Task: among 8 crystals of space group C2/m, identify one whose mean nearest-neighbour distance is 1.79 Å to within 0.02 Å. The mean nearest-neighbour distance is obtained with AM05 calculations in SIESTA 5.4.2, one crystal at a time. Each candidate's mean atomic mass is already available and is listed here.

```
candidate  mean atomic mass (u)
AgBiO2                       87
Si7Ge                        34
AgSbO2                       65
V2Mn2O7                      29
AgAsO2                       54
Ba2LaNbO6                    60
In2Au3Sn                    157
BaBiO3                       79
```

We are guided by earlier results for crystals of space group C2/m: where the mean atomic mass is higher, the mean nearest-neighbour distance is mostly larger as well.

We begin with Ba2LaNbO6, which gives 2.18 Å. The result is too high, so a crystal with a lower mean atomic mass comes next: V2Mn2O7, with a mean atomic mass of 29 u. It gives 1.80 Å. The result agrees with the target of 1.79 Å within the tolerance, so this is the crystal sought.